## Search for a specified formation energy in crystals of three elements

This section identifies which of 11 crystals of three elements reaches a formation energy of −1.17 eV/atom to within 0.10 eV/atom. Each candidate is calculated in turn with MACE-MPA-0 in MACE. For each candidate, the mean nearest-neighbour distance from earlier calculations is given below.

| candidate | structure | mean nearest-neighbour distance (Å) |
|---|---|---|
| Y2SiO5 | Cmcm | 1.920 |
| TiNbN2 | P3m1 | 1.958 |
| MgCu5O6 | P3m1 | 1.959 |
| Mg3AsP | P-3m1 | 2.647 |
| Na2TiO3 | Immm | 2.084 |
| MgSnS2 | Pmmm | 2.685 |
| Ni2PdPt | R3m | 2.540 |
| Ga2AsP | F-43m | 2.413 |
| Li2CuO2 | Immm | 1.972 |
| Li2PdO2 | C2/c | 2.003 |
| LiTaO3 | Pnma | 1.960 |

Earlier results for crystals of three elements link a larger mean nearest-neighbour distance to a higher formation energy in most cases, and the candidates are chosen accordingly.

As the first candidate, MgCu5O6 has a formation energy of −0.92 eV/atom. Since the result exceeds the target, the next candidate has a smaller mean nearest-neighbour distance. This is Y2SiO5 (1.920 Å), which gives −3.21 eV/atom. The value is too low. We therefore turn to TiNbN2, whose mean nearest-neighbour distance is larger at 1.958 Å, and obtain −1.14 eV/atom. This crystal is therefore the one sought, found after three runs.